We now ask which of 9 crystals that contain nitrogen has a refractive index at 193 nm of 2.740, within 0.050, calculating the refractive index at 193 nm for one candidate at a time with r2SCAN in VASP. The table below gives the band gap of every candidate, taken from earlier calculations.

```
candidate,band gap (eV)
Y3AlN (Pm-3m),0.00
Al2AsN (Cm),1.95
Lu3AlN (Pm-3m),0.00
LuYN2 (P-3m1),0.40
Zr2TiTaN2 (Amm2),0.00
Zr2TiNbN2 (Amm2),0.00
LuY2AlN (P4/mmm),0.00
AlN (wurtzite),4.94
SiC2N4 (Pn-3m),4.81
```

For crystals that contain nitrogen, earlier results suggest that the band gap and the refractive index at 193 nm tend to rise together: a larger band gap mostly comes with a higher refractive index at 193 nm. This helps us choose among the candidates.

For the first candidate, LuYN2, the refractive index at 193 nm comes to 2.449. As the last result is too low, we pick Al2AsN, whose band gap of 1.95 eV is larger, and find 2.062. The result for Al2AsN moved away from the target, against the rule of thumb, so the band gap is evidently not all that counts. We nevertheless continue the search. Since the value is too low, the search turns to a larger band gap, choosing SiC2N4 (4.81 eV). It gives 1.670. Contrary to the rule of thumb, SiC2N4 took us further from the target, which shows that the band gap does not decide everything. The search goes on. To raise the result, a candidate with a larger band gap is selected: AlN (4.94 eV), giving 2.759. Since this is within the tolerance of the target, this crystal is the one we were looking for.